Using PBE+D3 in CP2K 2026.2, we calculate the minimum direct gap of 13 crystals that contain nitrogen one at a time until one reaches 3.139 eV, within 0.100 eV. The structures come from an earlier relaxation with PBEsol. Below we list the mean atomic mass of the candidates, known beforehand.

```
candidate           mean atomic mass (u)
GaAlN2 (Cm)                           31
Si3Ge3N8 (C2)                         30
Si2GeN4 (P2_1/m)                      26
Si3Ge3N8 (R3)                         30
AlGa4N5 (R3m)                         38
ZnSiN2 (R3m)                          30
Al2GaInN4 (P4/mmm)                    37
Ge2SiN4 (Cc)                          33
InAlN2 (Pna2_1)                       42
Al2GaIn3N6 (Cm)                       46
InAlN2 (P3m1)                         42
Ge2SiN4 (I-42d)                       33
SiGeN2O (P2_1)                        29
```

Earlier results on crystals that contain nitrogen point to a trend: where the mean atomic mass is higher, the minimum direct gap is mostly smaller. This trend guides the choice.

Our first choice, AlGa4N5, yields 2.071 eV. Too low. A lower mean atomic mass should help, so we try GaAlN2 (31 u) and get 2.986 eV. We need a higher value, so we choose Si3Ge3N8 (C2), with a lower mean atomic mass of 30 u. Its result is 3.120 eV. Si3Ge3N8 (C2) gives 3.120 eV, which meets the target of 3.139 eV.